The aim is to find the pressure that gives Al2GaBN4 (P3m1) a mean nearest-neighbour distance of 1.763 Å, to within 0.002 Å. We run calculations with MACE-MPA-0 in MACE 0.3.16 to find it. Only the following settings are possible for the runs: 0, 3, 6, 9 and 12 GPa.

At 0 GPa, the first run gives 1.773 Å.

It is known that pressure usually brings the atoms closer together. The current value is too high, so the next setting was 6 GPa. This run gave 1.758 Å.

The last two runs give a linear estimate of about 4.0 GPa. The nearest available setting is 3 GPa. It gives 1.766 Å.

3 GPa and 6 GPa are neighbouring settings. Their results enclose the target of 1.763 Å. Still, both miss the tolerance. The nearer result is for 3 GPa, at 1.766 Å. A straight line between them meets the target at about 4.1 GPa.